The task is to find, among 12 crystals that contain magnesium, a crystal whose band gap is 1.8 eV within 0.1 eV. Each candidate is computed in turn with PBE0@PBE in GPAW 26.7.0. Structural relaxation was not part of these runs: it had been done before with PBE.

For every candidate, the mean atomic mass is known in advance:

| candidate | mean atomic mass (u) |
|---|---|
| Mg4TeS3 (Amm2) | 40 |
| MgZnF4 (Cmmm) | 28 |
| Mg14SiGeN12 (I222) | 22 |
| MgCdO2 (P3m1) | 42 |
| MgTlH3 (cubic perovskite) | 46 |
| MgCd3Te2Se2 (P3m1) | 97 |
| MgZnHgTe3 (P3m1) | 112 |
| Mg3Cd3Se4S2 (Cm) | 66 |
| CaMgTe4 (P2_1/c) | 96 |
| Mg3HgSeS3 (P3m1) | 56 |
| MgZnCdO3 (Imm2) | 42 |
| Mg3TeSeS (P3m1) | 52 |

Since earlier results for crystals that contain magnesium show that a higher mean atomic mass mostly comes with a smaller band gap, the mean atomic mass serves as a guide. To start, we take MgCdO2, which gives 2.9 eV. Too high, then. Next is Mg3HgSeS3, whose mean atomic mass of 56 u is higher, and it yields 2.3 eV. A straight line through the last two results puts the target at a mean atomic mass of about 68 u. Of the remaining candidates, Mg3Cd3Se4S2 (66 u) comes nearest and gives 3.0 eV. The value for Mg3Cd3Se4S2 went the wrong way, which shows that mean atomic mass alone does not decide the outcome. We go on. To bring the result down, the search picks a crystal with a higher mean atomic mass: CaMgTe4 (96 u). It gives 2.8 eV. To bring the value down, MgZnHgTe3 is calculated (mean atomic mass 112 u, higher): 1.7 eV. Here we have found the crystal in question, and no further run is needed.